Task: find the strain along [010] under uniaxial stress at which the uniaxial stress of KHf2BiO6 (Pmm2) reaches -5.3 GPa, within 0.5 GPa. Calculations with SevenNet-0 in SevenNet 0.13.0. Runs are available only at -3, -1.5, +1.5 and +3 %.

The first calculation, at +3 %, gives 4.6 GPa. Because more stretching needs more tensile stress, a value that is too high calls for a step toward +1.5 %. Run at +1.5 %: 2.4 GPa.

A line through the last two results gives about -3.8 %. Nearest setting is -3 %, result -5.4 GPa. That meets the tolerance. No further runs needed.